Here the biaxial strain in the (11-20) plane is varied until the minimum direct gap of GaN (wurtzite) lies within 0.020 eV of 1.684 eV. Every run uses PBE+D3 and the program VASP. It should be borne in mind that the computations are limited to -1.6, -0.8, 0, +0.8 and +1.6 %.

Starting at −0.8 %, the result is 1.875 eV.

Since the result is too high and its trend is not yet known, a second calculation is carried out at 0 %, giving 1.815 eV.

Drawing a straight line through the two most recent results, we expect the target near +1.75 %. We therefore run at +1.6 %, the closest setting to hand, and obtain 1.539 eV.

A straight line through the last two runs reaches the target at about +0.76 %. The nearest available setting is +0.8 %, which gives 1.679 eV.

That result is close enough to the target of 1.684 eV, and the search ends after four runs.